In this exercise, the strain along [0001] under uniaxial stress is varied until the mean nearest-neighbour distance of ZrSiC2 (P6_3mc) lies within 0.0006 Å of 1.9666 Å. The mean nearest-neighbour distance is calculated with PBEsol in Quantum ESPRESSO 7.5. For this exercise, the available settings are limited to -1, -0.5, 0, +0.5 and +1 %.

A first calculation at +0.5 % yields 1.9728 Å. So far the result is too high, and it is known that stretching a crystal usually moves its atoms apart. The search therefore continues with 0 % and obtains 1.9696 Å.

Drawing a straight line through the last two results gives an estimate of about −0.47 %. We run at −0.5 %, the nearest available setting, and get 1.9666 Å. That is close enough to 1.9666 Å to lie within the tolerance, so the search stops after three runs.